The aim is a mean nearest-neighbour distance of 1.991 Å for Ga2CuO4 (spinel), within 0.001 Å, and the setting to vary is the biaxial strain in the (001) plane. Each run is a CHGNet 0.3.0 calculation in the chgnet package. For this question I work with the settings -4.5, -3, -1.5 and 0 % only, because those are the ones at which a run can be done.

Starting at 0 %, I find 1.998 Å. I have a value that is too high. Because stretching a crystal usually moves its atoms apart, the next setting to try is -3 %, and it yields 1.983 Å.

If the value changed linearly, the target would be reached at about -1.4 %. The closest available setting is -1.5 %. It gives 1.991 Å. That meets the target 1.991 Å within the tolerance, and I stop.